The number of layers that gives MoSe2 (P6_3/mmc) a chosen ionisation energy

Runs with LDA in PySCF determine the number of layers at which MoSe2 (P6_3/mmc) has an ionisation energy of 5.029 eV, within 0.010 eV. The crystal structures come from an earlier relaxation with a different method, PBE+D3(BJ). Only the settings 1, 2, 3 and 4 layers are available for this search.

The first run, at 2 layers, gives 5.137 eV.

The value is too high, and a single run gives no direction, so the next run uses 4 layers. It yields 5.029 eV. This meets the target of 5.029 eV within the tolerance, so no further run follows.